In this part we want to find which of 8 crystals of space group Pmma has a minimum direct gap of 3.22 eV, within 0.10 eV. The minimum direct gap is calculated for one candidate at a time with PBE in CP2K.

Here are the formation energies of all the candidates, as found in earlier calculations.

```
candidate  formation energy (eV/atom)
LaZrNO2                        -2.634
CaPbO2                         -1.898
LaTiNO2                        -2.658
NbAlO4                         -2.676
TiSiO4                         -2.835
LuScAl2O6                      -3.193
LuYAl2O6                       -3.254
LaLuAl2O6                      -3.203
```

Our choice was guided by earlier results for crystals of space group Pmma, where those with a higher formation energy mostly have a smaller minimum direct gap. First we calculated CaPbO2: 1.48 eV. This is lower than we want, so we went to LaZrNO2, whose formation energy of -2.634 eV/atom is lower. We get 1.25 eV. The result for LaZrNO2 is further from the target than before, which the rule of thumb did not predict. The formation energy is only part of the story, and the search goes on. As the last result is too low, we move to LaLuAl2O6, whose formation energy is lower at -3.203 eV/atom, and obtain 4.28 eV. The value is above the target, so we picked TiSiO4, which has a higher formation energy (-2.835 eV/atom). Its result is 3.26 eV. This crystal fits the target of 3.22 eV, and the search ends after four runs.